We seek, among 9 films that contain oxygen, one whose ionisation energy is 7.43 eV within 0.20 eV, calculating the ionisation energy of one candidate at a time with r2SCAN in the unnamed plane-wave code. For each candidate, the mean nearest-neighbour distance is already available from earlier calculations:

```
candidate          crystal structure                     film  mean nearest-neighbour distance (Å)
Zr3HfO8(010)                    Immm                    6.9 Å                                1.990
K2O(110)                antifluorite                    4.5 Å                                2.560
Sc2InCu3O6(11-20)                  –  10 Å, In at the surface                                1.870
Mg5Zn2O7(001)                   C2/m                   13.2 Å                                2.042
NiAsO4(110)                   I4_1md                   13.2 Å                                1.802
Cs2O(11-20)                     R-3m                   10.3 Å                                2.695
Ga2O3(100)                      Pbcn                    3.7 Å                                1.895
GeO2(100)                     rutile                    4.4 Å                                1.810
Sr2HfSnO6(100)                  I4/m                   11.5 Å                                2.118
```

In earlier results for films that contain oxygen, the ionisation energy is mostly lower where the mean nearest-neighbour distance is larger. This is used to select among the candidates.

For K2O(110), the first candidate, the ionisation energy is 2.27 eV. Too low, so a crystal with a smaller mean nearest-neighbour distance is next: Sc2InCu3O6(11-20), with mean nearest-neighbour distance 1.870 Å. It gives 4.43 eV. Below the target, so the choice moves to a smaller mean nearest-neighbour distance. NiAsO4(110) (1.802 Å) gives 7.53 eV. The result matches the target 7.43 eV, so this is the crystal looked for. The search stops after three runs.